Of 12 crystals of the CsCl type that contain cobalt, the aim was to identify one with an elastic constant C11 of 262 GPa, to within 5 GPa. The elastic constant C11 was obtained with PET-OMat-S in UPET, candidate by candidate.

The formation energy of each candidate was already known from earlier calculations and is listed below.

\begin{tabular}{lr}
\hline
candidate & formation energy (eV/atom) \\
\hline
FeCo & -0.06 \\
TiCo & -0.40 \\
GaCo & -0.27 \\
MnCo & -0.06 \\
AlCo & -0.61 \\
CoPt & 0.07 \\
HfCo & -0.40 \\
CoGe & -0.03 \\
ZnCo & 0.04 \\
CoSn & 0.14 \\
InCo & 0.13 \\
CoCu & 0.26 \\
\hline
\end{tabular}

Among crystals of the CsCl type that contain cobalt, earlier results had shown that a higher formation energy was mostly accompanied by a lower elastic constant C11. I used this to choose the next candidate.

First, ZnCo was calculated, with a result of 172 GPa. The value fell short of the target, and TiCo, whose formation energy of −0.40 eV/atom was lower, was calculated next. It gave 221 GPa. To bring the value up, the search moved to a lower formation energy: AlCo, with −0.61 eV/atom, gave 260 GPa. It was thus the crystal the search had aimed at, and no further candidates were examined.